To find which of 10 crystals of three elements reaches a maximum zone-centre phonon frequency without LO shift of 601 cm⁻¹ within 20 cm⁻¹, we ran MACE-MPA-0 calculations in MACE 0.3.16, one candidate at a time.

Each candidate's bulk modulus had been calculated earlier. These values are given below.

| candidate | structure | bulk modulus (GPa) |
|---|---|---|
| Zr5Hf3N8 | P-6m2 | 244.0 |
| Co3Ag3Sn2 | Pmm2 | 87.3 |
| Al6Cu2Ru | I4/mmm | 97.8 |
| CoNiCu | P3m1 | 172.2 |
| Zr3Si3N8 | C2 | 141.2 |
| NiAuSn | I4/mmm | 92.2 |
| FeCoNi2 | Pmma | 190.9 |
| Zr3W3C5 | Cm | 245.5 |
| TiSn3S8 | R-3m | 48.2 |
| Cd2PI | R-3m | 46.2 |

Among crystals of three elements, a higher bulk modulus had mostly gone with a higher maximum zone-centre phonon frequency without LO shift in earlier results, and we chose candidates accordingly. The search began with NiAuSn. Its maximum zone-centre phonon frequency without LO shift was 162 cm⁻¹. This was too low, so a crystal with a higher bulk modulus came next: Zr5Hf3N8, whose bulk modulus is 244.0 GPa. It gave 606 cm⁻¹. So this was the crystal in question, found after two runs.